**Search over share of B replaced by Al for a target formation energy in B3BiO6 (C2)**

Below, the share of B replaced by Al is varied for B3BiO6 (C2) until its formation energy lies within 0.010 eV/atom of -2.473 eV/atom. The calculations were done in Quantum ESPRESSO with PBEsol. Calculations are available only at the following settings: 0, 33.3, 66.7 and 100 %.

At 33.3 %, the first run gives -2.317 eV/atom. That is too high, and one run alone does not show which way to go, so a second run is made at 0 %. It gives -2.200 eV/atom. A straight line through the last two runs reaches the target at about 78 %. The nearest setting available is 66.7 %, which gives -2.368 eV/atom. The value moved toward the target, though not far enough. A run further on, at 100 %, gives -2.469 eV/atom. This meets the target within the tolerance. In total the search took four runs.